At which biaxial strain in the (001) plane does the strain normal to the plane of Y3ZnTlP4 (P-43m) reach −0.73 %, within 0.20 %? This is answered here by calculations with PET-OMAD-S in UPET. For this question, results exist at -1.6, -0.8, +0.8 and +1.6 % only.

Run one is made at −1.6 %. It gives 1.59 %. The value so far is too high. Since a crystal that is stretched in a plane usually gets thinner across it, the next setting to try is −0.8 %, which gives 0.80 %.

A linear estimate from the last two results puts the target near +0.75 %. We run the closest available setting, +0.8 %, and obtain −0.81 %. That result is close enough to the target of −0.73 %, and no further runs are needed.